This page records a search for the biaxial strain in the (010) plane at which the density of CuAu3Sn4 (P2/m) comes to 10.50 g/cm³, with a tolerance of 0.01 g/cm³. All runs use PBE in GPAW. Only the settings -2.4, -1.6, -0.8 and 0 % are available for runs.

We start at 0 %, which gives 10.31 g/cm³. The value so far is too low. Since stretching a crystal usually lowers its density, the next run moves to -1.6 %, which gives 10.43 g/cm³. A straight line through the last two runs reaches the target at about -2.53 %. The nearest available setting is -2.4 %, which gives 10.50 g/cm³. The result lies within the tolerance, which ends the search after three runs.

The table below lists every run described above, in the order they were carried out.

| strain (%) | density (g/cm³) |
|---|---|
| 0 | 10.31 |
| -1.6 | 10.43 |
| -2.4 | 10.50 |